Out of 10 crystals of three elements, one with an effective electron mass of 0.44 mₑ is sought, within 0.01 mₑ. Each candidate is calculated in turn with PBE+D3(BJ) in VASP 6.6.1. The crystal structures were relaxed beforehand with r2SCAN. Earlier calculations give the band gap for each candidate, as listed below.

```
candidate         structure  band gap (eV)
In4Te5S                  Cm           0.56
MgGa2O4                Imma           2.77
Ca3ZnF8               Pm-3m           5.14
CsPbBr3    cubic perovskite           1.67
CsPbI3     cubic perovskite           1.40
CaZn3F8               Pm-3m           3.86
Ga2HgSe4                I-4           1.00
GaInS3                   Cc           1.39
Al4Sb3As                R3m           0.44
AlInS3                   Cc           1.73
```

Previous results for crystals of three elements suggest a link: a larger band gap mostly comes with a larger effective electron mass. The choice of candidates follows this.

The first candidate is CsPbBr3. Its effective electron mass comes out as 0.21 mₑ. Too low. The search moves to a larger band gap and takes CaZn3F8 (3.86 eV). Its result is 0.44 mₑ. The target of 0.44 mₑ is met by CaZn3F8, at 0.44 mₑ. That took two runs.